Which of 10 sheets that contain zirconium has a work function of 4.894 eV, within 0.030 eV, is determined by calculating the work function of one candidate at a time with PBEsol in the unnamed plane-wave code.

The mean nearest-neighbour distance of each candidate is known from earlier calculations and is listed below.

```
candidate      mean nearest-neighbour distance (Å)
ZrTiSnTe6                                     2.81
Zr2VWS8                                       2.42
ZrTiTe4                                       2.78
Zr2VWTe8                                      2.76
ZrWSe4                                        2.57
ZrVS4                                         2.40
ZrTiSnSe6                                     2.59
ZrHfTe2SeS                                    2.67
ZrHfTe2Se2                                    2.73
Zr2Hf2Te4SeS3                                 2.65
```

Within sheets that contain zirconium, earlier results associate a larger mean nearest-neighbour distance mostly with a smaller work function, which guides the choice.

The first candidate is Zr2VWS8, with a calculated work function of 5.526 eV. As the result lies above the target, ZrHfTe2SeS is chosen next for its larger mean nearest-neighbour distance of 2.67 Å. It yields 5.027 eV. From the last two results, a linear estimate locates the target at a mean nearest-neighbour distance of about 2.74 Å. ZrHfTe2Se2, at 2.73 Å, is the closest candidate left and gives 4.960 eV. A linear estimate from the last two results puts the target near a mean nearest-neighbour distance of 2.79 Å. The nearest remaining candidate is ZrTiTe4 (2.78 Å), which yields 4.909 eV. The result agrees with the target of 4.894 eV within the tolerance, and this crystal is therefore the one that was sought.